The aim here is to find the strain along [11-20] under uniaxial stress at which the band gap of Si3N4 (P6_3/m) reaches 4.294 eV, within 0.002 eV. Calculations with PBE in GPAW 26.7.0 provide the answer. Before these calculations, the crystal structures had been relaxed with a different method, PBEsol. Runs are available at 0, +1.2, +2.4 and +3.6 % and at no other settings.

A first calculation at 0 % yields 4.190 eV. Since the opening run was already at an extreme setting and fell short, the search could only move in one direction from there. It turned next to +2.4 %, which yields 4.295 eV. That is within the tolerance, so the search ends there, after two runs.